Finding the right strain along [001] under uniaxial stress for a chosen density in Co3Rh3W2 (Amm2)

The aim is to find the strain along [001] under uniaxial stress that gives Co3Rh3W2 (Amm2) a density of 13.08 g/cm³, within 0.01 g/cm³. This is worked out with a series of calculations using SevenNet-l3i5 in SevenNet 0.13.0. The choice is limited to the settings that can actually be calculated, namely 0, +1, +2 and +3 %.

At +1 %, the first calculation comes out at 13.13 g/cm³. The value so far is too high. Since stretching a crystal usually lowers its density, the next setting to try is +2 %, which gives 13.08 g/cm³. This is close enough to the target of 13.08 g/cm³, and the search stops.